At what biaxial strain in the (001) plane is the volume per atom of Sn4TeSe2S (Pmm2) equal to 26.19 Å³, within 0.07 Å³? LDA calculations in SIESTA 5.4.2 give the answer. The available settings are -2, -1, 0, +1 and +2 %, and no others can be run.

A run at -1 % yields 26.51 Å³. -2 % comes next, because stretching a crystal usually gives it more volume and the value so far is too high. It gives 26.19 Å³. That result is close enough to 26.19 Å³. The search stops after two runs.